This section finds, by MACE-MPA-0 calculations in MACE, the share of Se replaced by S at which the volume per atom of Sn2Pb3Te3Se2 (Imm2) comes within 0.1 Å³ of 31.9 Å³. Calculations are available only at 0, 25, 50, 75 and 100 %.

Run 1: 75 %, result 31.6 Å³. The result lies below the target. To find out which way the value moves, a run at 25 % is made, giving 32.1 Å³. By a linear estimate from the two latest runs, the target lies at about 45 %. The run is made at 50 %, the nearest possible setting, and gives 31.9 Å³. This satisfies the tolerance for the target value 31.9 Å³, and the search ends after three runs.